Goal: an electron affinity of 3.690 eV, within 0.040 eV, among 11 films with (11-20) faces. Method: LDA in SIESTA, applied to one candidate after another. Structure relaxation was done separately, with r2SCAN.

For each candidate, earlier calculations provide the band gap. These values are collected below.

<table>
<tr><th>candidate</th><th>crystal structure</th><th>film</th><th>band gap (eV)</th></tr>
<tr><td>CdHg2Te3(11-20)</td><td>P3m1</td><td>4.6 Å</td><td>1.7</td></tr>
<tr><td>YAlO3(11-20)</td><td>R-3c</td><td>5.3 Å</td><td>4.1</td></tr>
<tr><td>GeSnSeS(11-20)</td><td>R3m</td><td>6.0 Å</td><td>0.9</td></tr>
<tr><td>MgHgTe2(11-20)</td><td>R3m</td><td>9.2 Å</td><td>1.5</td></tr>
<tr><td>MgZn2Cd2Te5(11-20)</td><td>R3m</td><td>4.5 Å</td><td>2.5</td></tr>
<tr><td>Ga2In3As3P2(11-20)</td><td>R3m</td><td>8.2 Å</td><td>1.2</td></tr>
<tr><td>YH2Cl(11-20)</td><td>P6/mmm</td><td>15.2 Å</td><td>0.6</td></tr>
<tr><td>CuSiAsS(11-20)</td><td>R3m</td><td>3.8 Å</td><td>1.3</td></tr>
<tr><td>Si(11-20)</td><td>R-3</td><td>16.4 Å, H-capped</td><td>0.3</td></tr>
<tr><td>MgS2(11-20)</td><td>R-3m</td><td>21.9 Å</td><td>0.9</td></tr>
<tr><td>MgZnCd3Te5(11-20)</td><td>R3m</td><td>6.8 Å</td><td>1.8</td></tr>
</table>

We know something from earlier results. In films with (11-20) faces, the electron affinity is mostly smaller when the band gap is larger. The search uses this.

First candidate: MgHgTe2(11-20), with an electron affinity of 4.110 eV. Too high. The next choice is MgZn2Cd2Te5(11-20), whose band gap is larger, at 2.5 eV. Its result is 3.209 eV. Linear estimate from the last two results: band gap about 2.0 eV. Closest remaining candidate MgZnCd3Te5(11-20) (1.8 eV) gives 3.707 eV. That crystal meets the target of 3.690 eV. The search ends after three runs.